**A target maximum zone-centre phonon frequency without LO shift among crystals that contain silicon**

This search covers 8 crystals that contain silicon. The goal is a maximum zone-centre phonon frequency without LO shift of 569 cm⁻¹, within 20 cm⁻¹. Each candidate is calculated in turn with vdW-DF3-opt2 in Quantum ESPRESSO 7.5. The mean atomic masses of all candidates are known in advance. They are shown below.

```
candidate     structure  mean atomic mass (u)
SiO2          CdI2 type                 20.03
SiPb2O4          I4/mmm                 72.35
Sr2SiO4          I4/mmm                 38.19
PdPtSi     half-Heusler                109.86
Cd2SiO4          I4/mmm                 45.27
SiSe2         CdI2 type                 62.01
PtIrSi     half-Heusler                138.46
Si5Sn             I-4m2                 43.19
```

Earlier results for crystals that contain silicon show a trend. Those with a higher mean atomic mass mostly have a lower maximum zone-centre phonon frequency without LO shift. This trend guides the choice of candidates.

1. Candidate one is Cd2SiO4. Its calculated maximum zone-centre phonon frequency without LO shift is 791 cm⁻¹.
2. The value is too high. The next crystal, PdPtSi, has a higher mean atomic mass of 109.86 u. The result is 320 cm⁻¹.
3. A linear estimate from the last two results points to a mean atomic mass near 75.71 u. The closest remaining candidate is SiPb2O4 (72.35 u). Its result is 635 cm⁻¹.

Result: none found. The mean atomic mass sought lies between 72.35 u and 109.86 u, judging by the search rule and the data gathered. Every candidate inside that window has already been tried. The best result belongs to SiPb2O4, at 635 cm⁻¹.